We look for the pressure that brings the mean nearest-neighbour distance of Cs2Ge2Br3Cl3 (P-4m2) to 2.946 Å, within 0.003 Å, using PBE calculations in GPAW. Only the settings 0, 0.5, 1, 1.5 and 2 GPa are available for calculation.

Starting at 2 GPa, we get 2.881 Å. So far the result is too low, and physics points the way: pressure usually brings the atoms closer together. The search therefore tries 1 GPa and obtains 2.910 Å.

Drawing a straight line through the two latest points puts the target near -0.24 GPa. At 0 GPa, the nearest setting we can use, the value is 2.945 Å. That is within the tolerance, so the search stops here.

Here are all the runs, in the order they were made.

| pressure (GPa) | mean nearest-neighbour distance (Å) |
|---|---|
| 2 | 2.881 |
| 1 | 2.910 |
| 0 | 2.945 |